# Selecting a candidate by Fermi velocity from crystals of space group I4/mmm

Using the unnamed code with r2SCAN+rVV10, 8 crystals of space group I4/mmm are screened one at a time for a Fermi velocity of 7.272 ×10⁵ m/s, within 0.200 ×10⁵ m/s. For each candidate, the mean nearest-neighbour distance is already known from earlier calculations:

\begin{tabular}{lr}
\hline
candidate & mean nearest-neighbour distance (Å) \\
\hline
Cr2Al & 2.4385 \\
NbSi2 & 2.6753 \\
Hf2Cd & 3.0570 \\
CuAg3 & 2.8034 \\
PdBi2 & 2.9586 \\
InNi2Cu & 2.5810 \\
CuPt3 & 2.7221 \\
InNi3 & 2.5720 \\
\hline
\end{tabular}

Among crystals of space group I4/mmm, a larger mean nearest-neighbour distance has mostly gone with a higher Fermi velocity in earlier results, and the search uses this as a guide.

A first calculation for InNi2Cu returns 6.852 ×10⁵ m/s. The value is below target. A larger mean nearest-neighbour distance should help, so NbSi2 (mean nearest-neighbour distance 2.6753 Å) was run next and gives 7.337 ×10⁵ m/s. This is the crystal the search was looking for, so it ends here.